A target volume per atom among crystals that contain tin

One at a time, 9 crystals that contain tin are calculated with TM in VASP 6.6.1 until one shows a volume per atom of 22.0 Å³, within 0.4 Å³. For every candidate the mean atomic mass is already known, as listed below.

```
candidate,structure,mean atomic mass (u)
Fe2NiSn,F-43m,72
In2Cu2SnSb,P-4m2,100
Pd3Sn7,Im-3m,115
La4Sn3PbO4,I4mm,99
Mo3Sn,Pm-3n,102
Hf3SnO8,Immm,65
NiPd2Sn,P4/mmm,98
SiSnPb2Sb4,I-4,131
AuPd2Sn,P4/mmm,132
```

The choice is guided by earlier results for crystals that contain tin: in these, a higher mean atomic mass mostly comes with a larger volume per atom.

1. Calculated first, Mo3Sn gives 16.4 Å³.
2. That is too low, so a crystal with a higher mean atomic mass comes next: SiSnPb2Sb4, whose mean atomic mass is 131 u. It gives 27.0 Å³.
3. On a straight line through the two latest results, the target lies near a mean atomic mass of 117 u. Among the remaining candidates, Pd3Sn7 (115 u) is closest and yields 21.9 Å³.

Since this is within the tolerance of the target value, this crystal is the one that was looked for, found after three runs.